### Finding the biaxial strain in the (0001) plane that gives GaInSbN (R3m) the wanted mean nearest-neighbour distance

For GaInSbN (R3m), the task is to tune the biaxial strain in the (0001) plane until the mean nearest-neighbour distance is 2.1944 Å to within 0.0010 Å. The calculations were done with PBEsol in Quantum ESPRESSO. Runs are limited to -1, 0, +1 and +2 %, and no other settings are available.

At 0 %, the first calculation comes out at 2.1809 Å.

The current value is too low, and stretching a crystal usually moves its atoms apart. That makes +2 % the sensible next step. It gave 2.1940 Å.

That sits within the tolerance of the target, so no further runs are needed. Total: two runs.